Target: a minimum direct gap of 2.8 eV, within 0.1 eV, among 9 crystals of space group P4/mmm. Method: SCAN in VASP 6.6.1, one candidate per run. Earlier calculations give the formation energy for every candidate, as the following table shows.

| candidate | formation energy (eV/atom) |
|---|---|
| YScN2 | -2.045 |
| ScInN2 | -1.011 |
| CaTiAl2O6 | -2.978 |
| KLaSn2O6 | -2.443 |
| SrCaZr2O6 | -3.562 |
| ZrAl2PbO6 | -2.865 |
| SrHf2PbO6 | -3.276 |
| Pb2SeS | -0.608 |
| CaZr2PbO6 | -3.096 |

For crystals of space group P4/mmm, earlier results suggest that the formation energy and the minimum direct gap mostly move in opposite directions. Candidates with a higher formation energy are therefore expected to have a smaller minimum direct gap.

1. We start with CaZr2PbO6. Its minimum direct gap comes out as 3.2 eV.
2. Since the value is too high, the next crystal should have a higher formation energy. The choice is ZrAl2PbO6, at -2.865 eV/atom, and it yields 3.1 eV.
3. From the last two points, a straight line suggests a formation energy of about -2.172 eV/atom. Among those left, YScN2 is closest at -2.045 eV/atom. Its result is 0.4 eV.
4. Because the last result falls short of the target, KLaSn2O6 is taken next for its lower formation energy of -2.443 eV/atom. Its result is 2.8 eV.

The deviation is within the tolerance. The crystal sought has therefore been found after four runs.